# Finding the share of O replaced by S at which LiGaO2 (Pna2_1) reaches a target lattice parameter a

In this section I look for the share of O replaced by S that brings the lattice parameter a of LiGaO2 (Pna2_1) to 6.5330 Å, within 0.0500 Å, with calculations done in CP2K at the PBEsol level. Only the settings 0, 25, 75 and 100 % were available for the runs.

At 0 %, the first calculation gives 5.4234 Å. A value below the target was obtained in the first run, which used a setting at one end of the range. The search is therefore continued on the one remaining side, with 75 %. The result is 6.3852 Å.

Because the last step was in the right direction but too small, 100 % was tried next, further along, and it gives 6.5185 Å. This value is sufficiently close to the target, and so no further runs were needed.